Our aim is to find the strain along [110] under uniaxial stress at which LuGa5Co (P4/mmm) has a density of 8.110 g/cm³, within 0.006 g/cm³. To this end we carry out a series of MACE-MPA-0 calculations in MACE. In answering this, we are restricted to the settings at which a run can be made, namely -1.6, -0.8, 0, +0.8 and +1.6 %.

The first run, at 0 %, gives 8.167 g/cm³. So far the result is too high. Physics tells us that stretching a crystal usually lowers its density, and following that hint we move to +0.8 %, where the value comes out at 8.137 g/cm³.

If we draw a straight line through the last two results, it meets the target at roughly +1.52 %. We therefore run at +1.6 %, the closest setting available, and obtain 8.107 g/cm³. This meets the target of 8.110 g/cm³ within the tolerance, which brings the search to an end.